The question was at which biaxial strain in the (001) plane the band gap of La4SeSO4 (P2/m) reached 2.470 eV, within 0.020 eV. I answered it with calculations using PBEsol in Quantum ESPRESSO 7.5. The set of settings open to calculation was 0, +1.2, +2.4 and +3.6 %, and nothing else.

I started at 0 %, which gave 2.627 eV. The result from the first run, made at an end setting, was too high. Because no setting existed past that end, the search could only continue in one direction, and +2.4 % gave 2.458 eV.

With that run inside the tolerance, the search was complete after two runs. If one interpolates between the runs, 2.470 eV exactly would fall at about +2.23 %.